# Finding the thickness of a film with (100) faces that gives CaLi2SiO4 (I-42m) a chosen mean nearest-neighbour distance

For CaLi2SiO4 (I-42m), we look for the thickness of a film with (100) faces at which the mean nearest-neighbour distance equals 1.785 Å within 0.001 Å. Each run uses r2SCAN in VASP 6.6.1. We can run the calculation only at 5, 7.6, 10.1 and 12.6 Å.

We begin at 12.6 Å and obtain 1.793 Å.
With the first run at the outermost setting and its value too high, all remaining settings lie on a single side. The calculation therefore continues with 10.1 Å, which yields 1.789 Å.
The direction is correct, yet the step falls short. The next run, at 5 Å, lies further on and yields 1.772 Å.
The runs at 5 Å and 10.1 Å lie on either side of the target, so 7.6 Å, between them, comes next. It returns 1.785 Å.
The value falls within the tolerance, which concludes the search.